Target: a density of 4.823 g/cm³ for Ga5As4P (R3m), within 0.006 g/cm³. Parameter: biaxial strain in the (0001) plane. Method: PET-OMat-S in UPET 0.3.1. Only the settings 0, +0.5, +1 and +1.5 % can be run.

The search starts at 0 %, with a result of 4.860 g/cm³. Stretching a crystal usually lowers its density, and the value so far is too high. The next run accordingly uses +1 % and yields 4.785 g/cm³. The linear estimate is +0.49 %. The next run is therefore at +0.5 %, and it gives 4.822 g/cm³. The result is within the tolerance, so no further runs are needed. Total: three runs.